Matching a desired effective hole mass among crystals that contain zinc

Which of 12 crystals that contain zinc has an effective hole mass of 2.30 mₑ, within 0.01 mₑ? To find out, the effective hole mass is calculated with GLLB-SC in GPAW, one candidate at a time. The geometry of each crystal came from an earlier relaxation with PBEsol, a method other than the one used for the values here.

Previous calculations supply the starting point here, namely the minimum direct gap of each candidate:

```
candidate,structure,minimum direct gap (eV)
ZnHgS2,P-4m2,1.469
ZnHgSeS,R3m,0.972
ZnSnP2,I-42d,1.675
ZnPbSe2,P3m1,2.146
Zn3CdTe4,P-43m,1.803
Zn2CdS3,I-4m2,3.052
ZnCd3Se4,Cm,1.569
Zn3CdO4,P-43m,1.667
ZnGeO3,R-3,4.576
Zn2Be2Te2SeS,P3m1,2.167
Ca2Zn2SeS3,P3m1,2.844
ZnCd2HgSe4,P-4m2,0.873
```

In earlier calculations on crystals that contain zinc, a larger minimum direct gap has mostly been accompanied by a larger effective hole mass, which gives the search a sensible direction.

To start with, Zn3CdO4 is calculated and gives 0.56 mₑ. The value lies below the target. A larger minimum direct gap is needed, and ZnGeO3, with 4.576 eV, gives 2.31 mₑ. The result sits close enough to the target to settle the matter, and the search ends with this crystal after two runs.